The goal is a change in volume per atom of -1.9 % for AlAs (zinc blende), within 0.1 %. We vary the pressure and calculate each setting with r2SCAN in GPAW. We pick the answer from 0.5, 1, 1.5 and 2 GPa, because those are the only settings we can run.

The first run, at 1 GPa, gives -1.3 %. Since the value is too high and one point gives no direction, we add a run at 1.5 GPa, which yields -1.9 %. This lies within the tolerance, so the search stops here after two runs.